Which of 14 crystals of space group Cm has a formation energy of -0.885 eV/atom, within 0.060 eV/atom? The candidates were calculated one at a time with SevenNet-l3i5+D3(BJ) in SevenNet 0.13.0 to answer this.

The candidates are listed below together with their mean atomic mass, known in advance.

| candidate | mean atomic mass (u) |
|---|---|
| Sc3AlInN5 | 34.67 |
| KPH2SeO3 | 24.88 |
| In2Cd3SnO8 | 58.11 |
| GaIn3Se3S | 85.39 |
| Al3In3Se4S2 | 67.12 |
| In6Te4SeS | 109.20 |
| In6Se5S | 92.99 |
| ZrHf3N4Cl4 | 68.71 |
| SnSeS | 76.58 |
| Mg2Zn6TeSeS6 | 52.49 |
| AlGa2In3Se4S2 | 74.24 |
| Sc2TaNbO8 | 40.98 |
| Ga3In3Se4S2 | 77.80 |
| Al3Ga5As4P4 | 53.32 |

Since earlier results for crystals of space group Cm mostly pair a higher mean atomic mass with a higher formation energy, candidates were chosen with this in mind.

1. Starting with Sc2TaNbO8, the calculation yields -3.105 eV/atom.
2. Since the result lies below the target, the next candidate has a higher mean atomic mass. It is In6Te4SeS, at 109.20 u, and it gives -0.355 eV/atom.
3. A linear estimate from the two latest results places the target near a mean atomic mass of 96.05 u, so In6Se5S, whose mean atomic mass of 92.99 u is the closest among those remaining, is next. It gives -0.507 eV/atom.
4. A straight line through the last two results puts the target at a mean atomic mass of about 52.68 u. Of the candidates left, Mg2Zn6TeSeS6 comes nearest, at 52.49 u, and it gives -0.875 eV/atom.

The value is close enough to -0.885 eV/atom to identify this crystal as the one sought, after four runs.